Which of 13 aluminium-doped crystals has a substitution energy of -0.582 eV, within 0.060 eV? The substitution energy is calculated with PBEsol in the unnamed plane-wave code, one candidate at a time.

Values of change in volume per atom, known from earlier calculations, are as follows for each candidate.

```
candidate	crystal structure	defect	change in volume (%)
In5AgSe4S4	P-42m	Al-doped, cell of 28 atoms	-1.601
MoSiGe	I4mm	Al-doped, cell of 27 atoms	0.555
CoNi2Si6	Immm	Al-doped, cell of 36 atoms	0.434
Sb	R-3m	Al-doped, cell of 32 atoms	-1.185
PdSi	Pnma	Al-doped, cell of 32 atoms	0.263
Pb2SeS	P4/mmm	Al-doped, cell of 32 atoms	-1.515
WSi2	P6_222	Al-doped, cell of 27 atoms	0.579
YGa3Pt	I-4m2	Al-doped, cell of 25 atoms	0.266
W2Mo3Si3	Ibam	Al-doped, cell of 32 atoms	0.529
NiPt3Si4	Pm	Al-doped, cell of 32 atoms	0.252
HgSn2Pb3Se6	P-1	Al-doped, cell of 36 atoms	-0.768
CsEuSi4	Pmmm	Al-doped, cell of 24 atoms	0.726
CaCdGeP2	P6_3mc	Al-doped, cell of 30 atoms	-1.554
```

The choice is guided by a trend seen in earlier results for aluminium-doped crystals: where the change in volume per atom is larger, the substitution energy is mostly higher.

1. The first candidate is Al-doped WSi2. Its substitution energy comes out as -0.192 eV.
2. Since the value exceeds the target, we turn to a crystal with a smaller change in volume per atom, Al-doped NiPt3Si4 (0.252 %). Its result is -0.581 eV.

This matches the target of -0.582 eV within the tolerance. The crystal sought has been found.